# Which strain along [100] under uniaxial stress gives CsSnIBrCl (P4/mmm) the mean nearest-neighbour distance we want

You want to know what strain along [100] under uniaxial stress brings the mean nearest-neighbour distance of CsSnIBrCl (P4/mmm) to 3.1178 Å, give or take 0.0010 Å. I find out with r2SCAN in VASP. I can run the calculations at -2.4, -1.2, 0, +1.2 and +2.4 % and at no other settings.

The first run, at 0 %, gives 3.1280 Å. The value so far is too high. Since stretching a crystal usually moves its atoms apart, I move to -2.4 %, which gives 3.1088 Å.

Going by a straight line through the last two points, the target lies at about -1.3 %. So I take -1.2 %, the nearest setting, which gives 3.1185 Å. This meets the target 3.1178 Å within the tolerance, so no further runs are needed.